**Finding the biaxial strain in the (001) plane that gives AgAuPt2 (P2/m) the density we want**

This example shows how to search for the biaxial strain in the (001) plane that brings the density of AgAuPt2 (P2/m) to 18.44 g/cm³, within 0.02 g/cm³. Each run is an EAM calculation in LAMMPS 22 Jul 2025. Runs are possible at -1.5, -0.75, 0, +0.75 and +1.5 %, and at no other settings in between or beyond these.

At +1.5 %, the first run comes out at 18.32 g/cm³. With the value currently too low, we can use the fact that stretching a crystal usually lowers its density. This points us to +0.75 %, which gives 18.43 g/cm³. This lies within the tolerance, so the search is finished after two runs.